Which of 10 crystals of space group Pnma that contain silicon has a linear thermal expansion coefficient at 300 K of 13 ×10⁻⁶/K, within 1 ×10⁻⁶/K? The linear thermal expansion coefficient at 300 K is calculated with PET-OMAD-S in UPET 0.3.1, one candidate at a time.

The following values of Debye temperature come from earlier calculations on the candidates.

<table>
<tr><th>candidate</th><th>elastic Debye temperature (K)</th></tr>
<tr><td>ZrPdSi</td><td>437.4</td></tr>
<tr><td>LaSi</td><td>271.8</td></tr>
<tr><td>NbPdSi</td><td>416.9</td></tr>
<tr><td>HfNiSi</td><td>424.9</td></tr>
<tr><td>ZrNiSi</td><td>506.6</td></tr>
<tr><td>HfRuSi</td><td>377.3</td></tr>
<tr><td>Sr2Si</td><td>255.4</td></tr>
<tr><td>PdSi</td><td>383.8</td></tr>
<tr><td>Ba2Si</td><td>170.6</td></tr>
<tr><td>ZrSi</td><td>505.4</td></tr>
</table>

The choice among crystals of space group Pnma that contain silicon is guided by earlier results. Within crystals of space group Pnma that contain silicon, a higher Debye temperature mostly comes with a smaller linear thermal expansion coefficient at 300 K.

The search starts with ZrNiSi, which gives 9 ×10⁻⁶/K. Too low, so the search moves to a lower Debye temperature. PdSi, with 383.8 K, gives 11 ×10⁻⁶/K. A straight line through the last two results puts the target at a Debye temperature of about 261.0 K. Sr2Si comes nearest among those left, at 255.4 K, and gives 16 ×10⁻⁶/K. Since the value is above the target, HfRuSi is chosen for its higher Debye temperature of 377.3 K. Its result is 8 ×10⁻⁶/K. A straight line through the last two points suggests a Debye temperature of about 301.1 K, so LaSi, with 271.8 K, is next. It gives 13 ×10⁻⁶/K. The crystal matches the target of 13 ×10⁻⁶/K. The search ends after five runs.